Strain along [1-100] under uniaxial stress as a control on the band gap of SiC (R3m)

The task was to find the strain along [1-100] under uniaxial stress that brought the band gap of SiC (R3m) to 1.735 eV, within 0.020 eV. Calculations were done with PBE in SIESTA. Before these calculations, the crystal structures were relaxed with PBEsol. Runs were possible only at 0, +1.5, +3 and +4.5 %.

We started at 0 %, which gave 1.844 eV.

Because the first run, at an extreme setting, already gave a value that was too high, the search could only move in one direction. +3 % came next and gave 1.616 eV.

A linear estimate from the last two runs put the target near +1.4 %, so we ran at +1.5 %, the closest setting available. It gave 1.734 eV.

The run at +1.5 % gave 1.734 eV, which met the target of 1.735 eV, after three runs.

All runs are collected in the following table in the order they were carried out.

| strain (%) | band gap (eV) |
|---|---|
| 0 | 1.844 |
| 3 | 1.616 |
| 1.5 | 1.734 |